To find a crystal with a band gap of 2.2 eV, within 0.1 eV, among 9 crystals of three elements, the candidates are calculated successively with G0W0@PBE in VASP 6.6.1. The structures used here are those obtained from a previous relaxation with rev-vdW-DF2. Each candidate is listed below with its mean atomic mass, which does not need to be calculated.

```
candidate  structure  mean atomic mass (u)
TiGeO3           R-3                 33.70
WTeS             R3m                114.50
Mg3GeO4           Cm                 26.19
Ge3SnS4           Pm                 58.10
B2SeC           P3m1                 28.15
Zn3H4O5        P-3m1                 23.35
Sc2Ge2Se5      P-3m1                 70.00
MoTeSe         P-3m1                100.84
ZnGeO2        Cmc2_1                 42.50
```

Earlier results for crystals of three elements show that those with a higher mean atomic mass mostly have a smaller band gap, and this guides the choice of candidates.

For Sc2Ge2Se5, the first candidate, the calculation yields 1.1 eV. The result lies below the target. A candidate with a lower mean atomic mass is therefore selected, namely TiGeO3, at 33.70 u, and its calculation yields 2.7 eV. A linear estimate from the last two results suggests a mean atomic mass of roughly 45.04 u. Among the candidates left, ZnGeO2 (42.50 u) is nearest, and its calculation yields 2.2 eV. This identifies the crystal sought, and the search concludes after three runs.